Search over pressure for ScInN2 (R-3m). Goal: lattice parameter a = 3.233 Å within 0.003 Å. Runs: PBEsol, VASP 6.6.1. Runs are available only at 0, 4, 8 and 12 GPa.

Initial setting 0 GPa, result 3.252 Å.
The result is too high, and pressure usually shortens the lattice parameters. That points to 4 GPa, which was run next and gives 3.232 Å.
This is within the tolerance around the target of 3.233 Å, so the search ends here after two runs.
For reference: 3.233 Å exactly at about 3.80 GPa (interpolated).